The question now is which of 9 crystals that contain magnesium has a band gap of 3.89 eV, to within 0.10 eV. I calculate the band gap with mBJ in VASP, one candidate at a time. The geometries used here come from an earlier relaxation with PBEsol, which is a different method.

For every candidate the mean atomic mass is known in advance, as the following table shows.

| candidate | structure | mean atomic mass (u) |
|---|---|---|
| Mg3ZnO4 | P3m1 | 25 |
| Mg2SnO4 | spinel | 33 |
| LiMgAs | half-Heusler | 35 |
| Mg2ZnO3 | C2/m | 27 |
| BaMg2Sb2 | P-3m1 | 86 |
| Mg2HfTiO6 | P4/mmm | 37 |
| Mg2ZnCdO4 | R-3m | 36 |
| Mg3ZnSi2O8 | R-3m | 23 |
| MgSnO3 | R3m | 38 |

For crystals that contain magnesium, I know from earlier results that the band gap mostly falls as the mean atomic mass rises. Where I need a smaller band gap, I pick a candidate whose mean atomic mass is higher.

To begin, I calculate Mg3ZnSi2O8 and obtain a band gap of 5.57 eV. The result is too high. The next candidate should have a higher mean atomic mass, so I take MgSnO3, with 38 u, and obtain 2.59 eV. A linear estimate from the last two runs gives a mean atomic mass of about 31 u. The closest candidate still available is Mg2SnO4, at 33 u, and it comes out at 3.82 eV. This is near enough to 3.89 eV, and I take this crystal as the one sought.